Let us find the pressure at which LiGe2BiO6 (P4/mmm) reaches a change in volume per atom of -4.6 %, to within 0.2 %. We try settings one at a time, calculating each with the unnamed plane-wave code at the r2SCAN level. For this exercise, a calculation can be done at 3, 6, 9 and 12 GPa, but not in between or beyond these values.

We start at 3 GPa. The result is -1.4 %. We began at one end of the range and got a value above the target. The search can only continue in one direction now. Trying 6 GPa gives -2.7 %. Using a linear estimate through the last two points gives about 10.4 GPa. The nearest setting is 9 GPa, and there the value is -3.9 %. A straight line through the last two runs reaches the target at about 10.8 GPa. The nearest available setting is 12 GPa, and it gives -5.1 %. The target of -4.6 % lies between the results for 9 GPa and 12 GPa, which are neighbours among the available settings, but neither result is within the tolerance. The closest is 12 GPa, with -5.1 %. A straight line between the two results would reach the target at about 10.8 GPa.